The task is to find which of 14 crystals of space group R32 has a band gap of 2.3 eV, within 0.2 eV. The band gap is calculated for one candidate at a time with PBE in Quantum ESPRESSO. For each candidate, the mean nearest-neighbour distance from earlier calculations is given in the following table.

| candidate | mean nearest-neighbour distance (Å) |
|---|---|
| ZnSnO3 | 2.05 |
| Li2NbBiO6 | 1.98 |
| AlGaS3 | 2.41 |
| Mg5In | 3.16 |
| Zr3O | 2.27 |
| NaLiTa2O6 | 2.03 |
| LaSc3B4O12 | 1.54 |
| ZrCdO3 | 2.14 |
| AlBiO3 | 2.04 |
| RbLiTa2O6 | 2.13 |
| InBiO3 | 2.25 |
| KLiTa2O6 | 2.09 |
| AlInSe3 | 2.62 |
| Sc2PbB2O7 | 1.61 |

For crystals of space group R32, earlier results indicate that the band gap is mostly smaller where the mean nearest-neighbour distance is larger. This trend is used to select the next candidate.

KLiTa2O6 is calculated first. Its band gap is 2.6 eV. Since the value exceeds the target, the search moves to a larger mean nearest-neighbour distance and takes ZrCdO3 (2.14 Å). Its result is 2.4 eV. This lies within the tolerance, which identifies this crystal as the one sought.